Which of 8 crystals that contain gallium has a band gap of 3.4 eV, within 0.1 eV? To find out, we calculate the band gap with PBE+D3(BJ) in SIESTA for one candidate after another. Before these calculations, all structures had been relaxed with r2SCAN.

The mean atomic mass of each candidate is already known and is listed below.

```json
[
  {"candidate": "Ga6Sb2AsP3", "structure": "C2", "mean atomic mass (u)": 69},
  {"candidate": "MgZnAl2Ga2O8", "structure": "Imm2", "mean atomic mass (u)": 29},
  {"candidate": "MgAlGaO4", "structure": "Imma", "mean atomic mass (u)": 26},
  {"candidate": "GaAlAs2", "structure": "R3m", "mean atomic mass (u)": 62},
  {"candidate": "ZnAlGaO4", "structure": "Imma", "mean atomic mass (u)": 32},
  {"candidate": "AgGaS2", "structure": "I-42d", "mean atomic mass (u)": 60},
  {"candidate": "Ga3InN4", "structure": "P6_3mc", "mean atomic mass (u)": 48},
  {"candidate": "Al4GaSb5", "structure": "Imm2", "mean atomic mass (u)": 79}
]
```

The choice is guided by what earlier results show for crystals that contain gallium: where the mean atomic mass is higher, the band gap is mostly smaller. First we calculate Al4GaSb5, which gives 1.0 eV. The value lies below the target. The next candidate, Ga3InN4, has a lower mean atomic mass of 48 u and yields 1.2 eV. Since the value falls short of the target, MgZnAl2Ga2O8 was taken next because of its lower mean atomic mass of 29 u. The result is 3.7 eV. Drawing a straight line through the last two results, we expect the target near a mean atomic mass of 31 u. ZnAlGaO4, with 32 u, is the nearest remaining candidate and gives 3.4 eV. This crystal is the one the search was for. It took four runs to find it.